Crystals that contain selenium: search for a given effective electron mass

Goal: find among 8 crystals that contain selenium a crystal whose effective electron mass is 0.36 mₑ, within 0.02 mₑ. Each candidate was calculated separately with PBEsol in VASP. Earlier calculations had given the band gap for every candidate, as shown in the following table.

<table>
<tr><th>candidate</th><th>band gap (eV)</th></tr>
<tr><td>La2ScAlSe6 (P4/mmm)</td><td>0.4</td></tr>
<tr><td>KSeCN (Pbcm)</td><td>3.5</td></tr>
<tr><td>Zn3PbTe2Se2 (Cm)</td><td>0.8</td></tr>
<tr><td>MgCd2Se2S (Cmc2_1)</td><td>1.4</td></tr>
<tr><td>Sr4TeSe3 (Pm-3m)</td><td>1.9</td></tr>
<tr><td>Tl2SnSe3 (P-1)</td><td>0.6</td></tr>
<tr><td>NaH3SeO5 (Cc)</td><td>3.7</td></tr>
<tr><td>Zn3Be3TeSe3S2 (P31m)</td><td>2.5</td></tr>
</table>

Earlier results for crystals that contain selenium showed that those with a larger band gap mostly have a larger effective electron mass. This guided the choice of candidates. First calculated was MgCd2Se2S, with an effective electron mass of 0.14 mₑ. The value was below the target. We moved to a larger band gap and took Zn3Be3TeSe3S2 (2.5 eV), which gave 0.45 mₑ. From a linear estimate through the last two results, the target lay near a band gap of 2.2 eV. Of the candidates left, Sr4TeSe3 came closest with 1.9 eV. It gave 0.36 mₑ. So this was the crystal in question, found after three runs.